**Picking one of the crystals that contain niobium by its density of states near the Fermi level**

Among 16 crystals that contain niobium, we want one whose density of states near the Fermi level is 0.80 states/eV per atom, within 0.04 states/eV per atom. The density of states near the Fermi level comes from vdW-DF-C09 calculations in SIESTA, one crystal at a time. We already know the volume per atom of every candidate from earlier calculations:

\begin{tabular}{lr}
\hline
candidate & volume per atom (Å³) \\
\hline
ZrHfNbN3 (Imm2) & 11.4 \\
TaNbP2 (P-6m2) & 15.7 \\
NbAg5Sn2 (Pmm2) & 18.5 \\
NbCoSe4 (P-6m2) & 19.5 \\
TaNbN2 (P-6m2) & 10.7 \\
BaNb2SnO6 (P4/mmm) & 13.4 \\
Ca2NbPbO6 (P4/mmm) & 14.4 \\
NbSO (Cmmm) & 15.3 \\
NbP (WC type) & 15.8 \\
NbWN2Cl2 (Cm) & 14.8 \\
NbMnO4 (I-4m2) & 11.9 \\
Nb2TeS3 (P3m1) & 20.4 \\
TiNbPb2O6 (P4/mmm) & 12.8 \\
NbVC (P3m1) & 12.3 \\
Nb2SeS3 (P3m1) & 19.5 \\
NbTe2 (P6\_3/mmc) & 26.6 \\
\hline
\end{tabular}

Among crystals that contain niobium, the density of states near the Fermi level is mostly higher where the volume per atom is larger. This is known from earlier results. We choose candidates with it in mind.

First we calculate TaNbN2. Its density of states near the Fermi level is 0.08 states/eV per atom.

This falls short. We try Nb2TeS3, with a larger volume per atom of 20.4 Å³. It gives 0.97 states/eV per atom.

A straight line through the last two results puts the target at a volume per atom of about 18.5 Å³. Of the crystals left, NbAg5Sn2 comes nearest, with 18.5 Å³. It gives 0.54 states/eV per atom.

The value is below the target. So the next crystal should have a larger volume per atom. NbCoSe4 has 19.5 Å³, and it gives 0.78 states/eV per atom.

This value is close enough to 0.80 states/eV per atom. We have found our crystal.